Search among crystals of three elements for a target density

We look for a crystal among 9 crystals of three elements with a density of 4.1 g/cm³, to within 0.2 g/cm³. Each run covers one candidate, with AM05 in SIESTA.

Each candidate's mean atomic mass is known beforehand:

```
candidate  structure  mean atomic mass (u)
TaW5Mo2       I4/mmm                161.51
CdSiO3           R32                 37.70
MgTi2O5       Cmc2_1                 25.00
SrHfO3          Imma                 62.82
MgZn3O4           Pm                 35.56
Mg3ZnSe4       P-43m                 56.77
Ga2CdS4          I-4                 54.30
Ti4Al7Co        Imm2                 36.61
ZnCdSe2          R3m                 83.93
```

Among crystals of three elements, a higher mean atomic mass has mostly gone with a higher density in earlier results, and the choice follows this.

The first candidate is TaW5Mo2, with a density of 17.0 g/cm³. Too high. We move to a lower mean atomic mass and take Ti4Al7Co (36.61 u), which gives 4.1 g/cm³. At 4.1 g/cm³, Ti4Al7Co meets the target after two runs.